The task is to find the thickness of a film with (001) faces at which Ga3Fe (P4_2/mnm) has a net spin moment per atom of 0.14 μB, allowing a deviation of 0.01 μB. To do so, we perform calculations with PBEsol in GPAW. In the present case, a calculation can be run at 6.5, 9.7, 13 and 16.2 Å only.

At 9.7 Å, the calculated value is 0.19 μB.
We are above the target, and from one result we cannot yet tell the direction. We therefore calculate at 13 Å as well, with the result 0.14 μB.
The value agrees with the target of 0.14 μB within the tolerance, which concludes the search after two runs.